Which of these 17 crystals that contain carbon has a density of 2.455 g/cm³, within 0.500 g/cm³? We calculate the density one candidate at a time, using PET-OMAD-S in UPET. The search starts from the known mean atomic mass of each crystal, listed here.

| candidate | structure | mean atomic mass (u) |
|---|---|---|
| Si5Ge3PbC3 | P3m1 | 50.13 |
| Si3Ge4C | Pm | 48.35 |
| GePb4C3 | Cm | 117.18 |
| TaWCN | Pmm2 | 97.70 |
| CaC2 | I4/mmm | 21.37 |
| RbTi2PC | P4mm | 44.84 |
| TaW4CN4 | P-6m2 | 98.43 |
| TiNbAlC | P-6m2 | 44.94 |
| NaC | I4_1/acd | 17.50 |
| Ta3Al2Si2C3 | R3m | 68.90 |
| YNi2B2C | I4/mmm | 39.99 |
| Si6GeC7 | R3m | 23.23 |
| Si3C | Fmm2 | 24.07 |
| Y3C2I | P-3m1 | 69.61 |
| Si5Ge2C | P-42m | 37.21 |
| Si2C | Imma | 22.73 |
| Hf4C3N | Pm-3m | 95.50 |

The choice follows a trend seen in earlier results. For crystals that contain carbon, those with a higher mean atomic mass mostly have a higher density.

Start: YNi2B2C, with a density of 6.291 g/cm³. Too high, so we look for a lower mean atomic mass. NaC has 17.50 u. It gives 1.645 g/cm³. A linear estimate puts the target at about 21.42 u in mean atomic mass. The nearest candidate left is CaC2, with 21.37 u. Result: 2.301 g/cm³. This crystal fits the target 2.455 g/cm³. The search ends here, after three runs.